We look for the share of Cd replaced by Ti that brings the lattice parameter c of CdSe (wurtzite) to 7.154 Å, within 0.002 Å, using PET-OMat-S calculations in UPET. Runs are possible only at the following settings: 0, 5.56, 12.5 and 25 %.

At 0 % the first run gives 7.158 Å.

An extreme setting was tried first, and its value is too high. The search therefore moves to the remaining side, starting with 5.56 %, which yields 7.153 Å. The result is close enough to 7.154 Å, and the search is complete after two runs.